Using VASP with PBE, we locate the strain along [001] under uniaxial stress at which CuAgAu2Sn2 (Immm) reaches a uniaxial stress of 0.41 GPa to within 0.06 GPa. The available settings are limited to -1.5, -0.75, +0.75 and +1.5 %.

Our starting point is +0.75 %, with a result of 0.20 GPa.

So far the result is too low. From physics, more stretching needs more tensile stress. This points to +1.5 %, and the run gives 0.40 GPa.

This lies within the tolerance of the target, and the search ends here.